For AlFeBi2O6 (R3), the biaxial strain in the (0001) plane giving a density of 8.265 g/cm³ within 0.020 g/cm³ is located with PBEsol calculations in GPAW. The accessible settings are limited to -2, -1, 0, +1 and +2 %.

The first run, at 0 %, gives 8.393 g/cm³. The result is too high. It is known that stretching a crystal usually lowers its density, which points to +2 %. The run at +2 % gives 8.164 g/cm³. A linear estimate from the last two runs puts the target at about +1.1 %. The nearest setting available is +1 %, which gives 8.278 g/cm³. The result matches the target of 8.265 g/cm³ within tolerance, and no further runs are needed.